Finding the strain along [001] under uniaxial stress that gives GaSb (zinc blende) a target uniaxial stress

At which strain along [001] under uniaxial stress does the uniaxial stress of GaSb (zinc blende) come to 0.94 GPa, within 0.09 GPa? To answer this, PBE+D3 calculations are run in VASP 6.6.1 at several settings. Only the settings -1.6, -0.8, +0.8 and +1.6 % can be computed.

The search starts at +0.8 %, where the result is 0.43 GPa.

The next setting follows from the fact that more stretching needs more tensile stress. Since the value so far is too low, the run is made at +1.6 %, and the result is 0.89 GPa. That is close enough to the target of 0.94 GPa, and the search stops after two runs.